Among 11 films with (001) faces, the aim is to find a crystal with an ionisation energy of 5.1 eV, within 0.1 eV. Each candidate is calculated in turn, using PBE in ABINIT.

As a starting point, the workflow draws on earlier calculations of the band gap, listed here for every candidate.

| candidate | crystal structure | film | band gap (eV) |
|---|---|---|---|
| Si2GeO6(001) | – | 8 Å, Ge at the surface | 1.140 |
| TiGe2O6(001) | C2 | 17.6 Å | 3.920 |
| MgO(001) | rock salt | 6.4 Å | 3.462 |
| LiAlO2(001) | P4_12_12 | 7.9 Å | 3.750 |
| KNa2F3(001) | – | 8 Å, Na at the surface | 4.722 |
| AgBr(001) | rock salt | 14.6 Å | 0.806 |
| Si(001) | diamond | 8.2 Å, H-capped | 1.502 |
| Al2O3(001) | C2/m | 5.5 Å | 2.966 |
| CaMgS2(001) | – | 10 Å, Ca at the surface | 2.605 |
| KBH4(001) | F-43m | 10.0 Å | 5.759 |
| HfSi2O6(001) | – | 8 Å, Hf at the surface | 1.015 |

Among films with (001) faces, earlier results show that those with a larger band gap mostly have a higher ionisation energy. This guides the choice of the next candidate.

For KNa2F3(001), the first crystal calculated, the ionisation energy is 6.6 eV. With the last result too high, Al2O3(001) is chosen next for its smaller band gap of 2.966 eV. Its calculation gives 6.5 eV. This is too high, so the next candidate should have a smaller band gap. The choice is Si(001), whose band gap is 1.502 eV, and it gives 5.2 eV. With this value the crystal meets the requirement, and no further candidates need to be calculated.